At which shear strain between [010] and [001] does the minimum direct gap of La2Br3Cl3 (Pm) reach 3.839 eV, within 0.005 eV? We answer this with rSCAN calculations in VASP. The crystal structures were relaxed beforehand with a different method, PBEsol. The available settings are 0, +1.8, +3.6 and +5.4 %, and no others can be used for a run.

The first run, at 0 %, gives 3.947 eV.

With the first run at one end of the range giving too high a value, the search can only continue toward the other end. The next step is +3.6 %, which yields 3.886 eV.

Fitting a straight line through the last two results gives about +6.4 %. The next run is at +5.4 %, as close as we can get, and it gives 3.837 eV.

With this, we are within the tolerance of the target, and no further runs are needed.